Search for a specified mean nearest-neighbour distance in crystals that contain iodine

The aim is to find, among 16 crystals that contain iodine, one whose mean nearest-neighbour distance equals 2.2825 Å within 0.0400 Å. Candidates are calculated one at a time with PBE+D3(BJ), using the unnamed plane-wave code. The mean atomic mass, known beforehand for all candidates, is given in the table below.

```
candidate   structure  mean atomic mass (u)
InCuI4           P3m1                 114.3
ZnHgI4          P-4m2                 128.9
NaIn2CuI8        P3m1                 110.9
YAgI2F2           R3m                  81.4
CaPb3I8         P-3m1                 139.7
InCuI4           P2/m                 114.3
SbI3ClF7           P1                  55.9
CuI2           P4/mmm                 105.8
BeIBr            Ima2                  71.9
PbI2             R-3m                 153.7
Ti2AlPd3I2      I-4m2                  87.0
BiSbS2I2       Pmn2_1                 108.1
CrI3           P3_112                 108.2
Au2IBr           Amm2                 150.2
SnSeICl            Cm                  90.0
WPI            P6_3mc                 113.9
```

Earlier results for crystals that contain iodine link a higher mean atomic mass to a larger mean nearest-neighbour distance in most cases, and the candidates are chosen accordingly.

1. We start with NaIn2CuI8, which gives 3.0114 Å.
2. To lower the result, we select SbI3ClF7, with a lower mean atomic mass of 55.9 u. Its value is 2.0512 Å.
3. Linear estimation from the last two results points to a mean atomic mass of about 69.1 u. We take BeIBr, whose mean atomic mass of 71.9 u is the closest available, and obtain 2.2645 Å.

This crystal is therefore the one sought, found after three runs.